This section follows a search for the strain along [001] under uniaxial stress that gives CdAl2O4 (spinel) a uniaxial stress of −1.861 GPa, within 0.200 GPa, the uniaxial stress being calculated with PBEsol in VASP 6.6.1. The calculations, however, can be carried out only at the settings -1.6, -0.8, +0.8 and +1.6 %, and the answer must therefore be sought among these values.

The first run, at +1.6 %, gives 1.832 GPa. It is known that more stretching needs more tensile stress. With the current value too high, this fixes the side on which the search must continue, and the run with −0.8 % returned −0.891 GPa. The last two runs, joined by a straight line, suggest that the target is reached at about −1.65 %. We therefore take −1.6 %, the nearest setting, and obtain −1.763 GPa. The value is within the tolerance, so the search stops at this point.